Using PBE in the unnamed plane-wave code, we calculate the minimum direct gap of 10 films that contain gallium one at a time until one reaches 1.31 eV, within 0.04 eV.

Each candidate has already had its mean nearest-neighbour distance calculated, and these earlier results are summarised below.

| candidate | crystal structure | film | mean nearest-neighbour distance (Å) |
|---|---|---|---|
| AlGa2AsP2(11-20) | P3m1 | 7.9 Å | 2.3737 |
| AlGaIn2P4(010) | Cm | 8.1 Å | 2.4119 |
| GaInAs2(11-20) | R3m | 6.3 Å | 2.5261 |
| Al2GaAs2P(010) | Cm | 8.0 Å | 2.3933 |
| GaInSe3(11-20) | R3c | 10.2 Å | 2.4643 |
| AlGa2P3(100) | Imm2 | 11.7 Å | 2.3611 |
| GaAlN2(11-20) | P3m1 | 7.9 Å | 1.8720 |
| AlGaIn3As3N2(010) | Cm | 7.8 Å | 2.1650 |
| Ga5As4P(11-20) | R3m | 6.0 Å | 2.4423 |
| Ga2InSbAs2(11-20) | P3m1 | 10.7 Å | 2.5375 |

To decide which candidate to try, we rely on earlier results for films that contain gallium, in which those with a larger mean nearest-neighbour distance mostly have a smaller minimum direct gap. The search starts with Ga2InSbAs2(11-20), for which the result is 0.66 eV. The result is too low, so we pick AlGaIn3As3N2(010), which has a smaller mean nearest-neighbour distance of 2.1650 Å. Its calculation gives 0.74 eV. The value is too low. A smaller mean nearest-neighbour distance should help, so we take GaAlN2(11-20), whose mean nearest-neighbour distance is 1.8720 Å, and obtain 2.04 eV. After three runs, the search stops without finding the crystal it was meant to find. The rule behind the search and the values obtained so far place the wanted mean nearest-neighbour distance between 1.8720 Å and 2.1650 Å, but no remaining candidate has a mean nearest-neighbour distance in that range. Of the crystals computed, AlGaIn3As3N2(010) came closest, with 0.74 eV.